Calculations with rev-vdW-DF2 in VASP 6.6.1 are used to determine the pressure at which Si4GeC3 (Pmm2) attains a mean nearest-neighbour distance of 1.9687 Å, to within 0.0010 Å. Only the settings 0, 2, 4, 6 and 8 GPa are open to calculation, which means that the value in question has to be located within this fixed set.

We begin at 2 GPa, where the calculation gives 1.9606 Å.

It is known that pressure usually brings the atoms closer together. With the current value too low, this fixes the side on which the search must continue, and the run with 0 GPa returned 1.9687 Å.

The result falls within the tolerance of the target, and the search is complete after two runs.